Screening crystals that contain titanium for a target Fermi velocity

The task is to find, among 9 crystals that contain titanium, one with a Fermi velocity of 7.62 ×10⁵ m/s to within 0.20 ×10⁵ m/s. I run PBEsol in FLEUR MaX-R8.1 for one candidate after another. Before these calculations, I relaxed the crystal structures with LDA. The candidates and their known mean atomic mass are as follows.

| candidate | mean atomic mass (u) |
|---|---|
| TiMo (Cmme) | 71.91 |
| TiRu (CsCl type) | 74.47 |
| ZrTiN2 (P4/mmm) | 41.78 |
| TiFeRhRe (P4mm) | 98.21 |
| Ti2Ag (I4/mmm) | 67.87 |
| HfTiGe2 (Amm2) | 92.90 |
| ZrTiN2 (R-3m) | 41.78 |
| TiNbSi2 (Pmmm) | 49.24 |
| TiFeCoRe (P4mm) | 87.21 |

For crystals that contain titanium, earlier results link a higher mean atomic mass to a lower value of Fermi velocity in most cases. I pick candidates with this in mind.

I start with TiNbSi2, which gives 4.64 ×10⁵ m/s.

Since this falls short, the next candidate should have a lower mean atomic mass. I choose ZrTiN2 (P4/mmm), at 41.78 u, and get 7.52 ×10⁵ m/s.

ZrTiN2 (P4/mmm) meets the target with 7.52 ×10⁵ m/s, after two runs.